For K2Se (antifluorite) I look for the share of K replaced by Na at which the mean nearest-neighbour distance comes to 3.12 Å, within 0.01 Å, using SevenNet-l3i5+D3(BJ) calculations in SevenNet 0.13.0. Runs are possible at 0, 25, 50 and 75 %, and at no other settings.

To start, I take 25 % and get 3.19 Å. So far the result is too high, but one point alone does not show the direction. At 0 % I obtain 3.29 Å. If the value changed linearly, the target would be reached at about 42 %. The closest available setting is 50 %. It gives 3.12 Å. This is close enough to the target of 3.12 Å, and the search ends after three runs.

The next table gathers the runs described so far, listed in the order I ran them.

| share replaced (%) | mean nearest-neighbour distance (Å) |
|---|---|
| 25 | 3.19 |
| 0 | 3.29 |
| 50 | 3.12 |